Looking for the strain along [0001] under uniaxial stress that puts the density of BN (wurtzite) at 3.52 g/cm³ to within 0.01 g/cm³, using LDA calculations in VASP. The available settings are limited to -3, -1.5, 0, +1.5 and +3 %, and the answer must be sought among these.

At 0 % the first run comes out at 3.57 g/cm³.
The value so far is too high. Since stretching a crystal usually lowers its density, the next run uses +3 %, which gives 3.47 g/cm³.
The linear estimate says about +1.5 %. We ran the nearest available setting, +1.5 %, and got 3.52 g/cm³.
This falls within the tolerance of the target, and the search ends after three runs.